## On the pressure required for a given Fermi velocity of FeRu (Cmmm)

The aim is to find the pressure at which the Fermi velocity of FeRu (Cmmm) equals 3.783 ×10⁵ m/s, within a tolerance of 0.010 ×10⁵ m/s. The calculations use PBE in VASP 6.6.1. The set of settings at which calculations were possible is limited to 0, 4, 8, 12 and 16 GPa.

The first calculation, at 0 GPa, gives 3.674 ×10⁵ m/s.

A value that is too low at an extreme setting leaves only one direction open. Accordingly, 8 GPa was examined next, and it gave 3.782 ×10⁵ m/s.

This value meets the target of 3.783 ×10⁵ m/s within the tolerance, so no further runs are required.